Our question concerns Al2GaInSb4 (Pmm2): which pressure yields a lattice parameter c of 6.1583 Å within 0.0070 Å? We proceed by running PBEsol calculations in GPAW. Calculations are available only at 0, 1, 2, 3 and 4 GPa, so the answer has to be one of these settings.

The first run, at 4 GPa, gives 6.0590 Å. Because pressure usually shortens the lattice parameters and the current value is too low, the search moves to 2 GPa. The result there is 6.1254 Å. A linear estimate based on the last two results gives about 1.0 GPa. The closest setting available is 1 GPa, and there the result is 6.1620 Å. We stop here, since 6.1620 Å at 1 GPa lies within the tolerance. This took three runs.